This search targets a band gap of 3.93 eV, within 0.01 eV, for Mg3ZnO4 (Pmm2). The variable is the biaxial strain in the (010) plane, and mBJ calculations in VASP 6.6.1 supply each value. The structures we use had previously been relaxed with a different method, PBEsol. Only the settings -1.5, -0.75, 0, +0.75 and +1.5 % enter the calculations, so the answer must come from among them.

We begin at +0.75 % and obtain 3.75 eV.

This is too low, and a single run does not show which way to go, so a second run follows at -0.75 %. It gives 3.86 eV.

A straight line through the last two runs reaches the target at about -1.70 %. The nearest available setting is -1.5 %, and it gives 3.93 eV.

With this result inside the tolerance, the search concludes.